Problem: for CuPd2Sn (P4/mmm), which pressure brings the lattice parameter a to 4.0032 Å within 0.0030 Å? Each trial is an HSE06 calculation in the unnamed code. We may compute the crystal at 0, 2, 4 and 6 GPa and at no other setting.

Run 1, at 0 GPa, gives 4.0474 Å. The value is too high. We know that pressure usually shortens the lattice parameters, so 2 GPa is the setting to try, and it yields 4.0259 Å. A linear estimate gives about 4.1 GPa. The nearest setting that can be run is 4 GPa. It gives 4.0047 Å. The result meets the target 4.0032 Å within the tolerance, so no further run is needed.

The complete sequence of runs is given in the table that follows.

```
pressure (GPa)   a (Å)
0               4.0474
2               4.0259
4               4.0047
```